## Which pressure gives CaS (rock salt) the band gap we want?

In this exercise, we look for the pressure at which CaS (rock salt) has a band gap of 4.00 eV, to within 0.01 eV. The calculations use G0W0@PBE in ABINIT 10.8.3. The crystal structures had been relaxed with PBEsol before these calculations. You can only run the calculation at the following settings: 0, 1, 2 and 4 GPa.

We start at 0 GPa and get 4.10 eV.

With 2 GPa, the next run gives 4.00 eV. This is the only direction left, because the first run used the last setting at one end of the range and its value was too high.

This lies within the tolerance of the target, so no further runs are needed.